The task is to find the biaxial strain in the (001) plane at which Cr4Al3 (I4/mmm) has a mean nearest-neighbour distance of 2.5100 Å, to within 0.0020 Å. The calculations use MACE-MPA-0 in MACE 0.3.16. Only the following settings are available for runs: -1.6, -0.8, 0, +0.8 and +1.6 %.

The first run, at 0 %, gives 2.4965 Å.

Our current result is too low. We know that stretching a crystal usually moves its atoms apart, and this tells us to move to +0.8 %. There the value is 2.5051 Å.

The linear estimate from the last two runs is about +1.26 %. The nearest setting we can use is +1.6 %, and it yields 2.5145 Å.

Between +0.8 % and +1.6 %, which are adjacent settings, the result crosses the target of 2.5100 Å. Neither of them is within the tolerance, however. Of the two, +1.6 % comes closest with 2.5145 Å. Drawing a straight line between the two results, we would expect the target at about +1.22 %.